Sought: the biaxial strain in the (0001) plane at which AlInO3 (R3c) has a density of 5.63 g/cm³, within 0.02 g/cm³. Calculations with SevenNet-l3i5 in SevenNet. Of all settings, only 0, +1.5, +3 and +4.5 % can be used for runs.

Starting at 0 %, the result is 5.97 g/cm³. As stretching a crystal usually lowers its density, a value that is too high points to +3 %. That run gives 5.74 g/cm³. By a straight line through the last two runs, the target lies at about +4.4 %. Run at +4.5 %, the nearest available: 5.62 g/cm³. The search is complete after three runs, as this result lies within tolerance.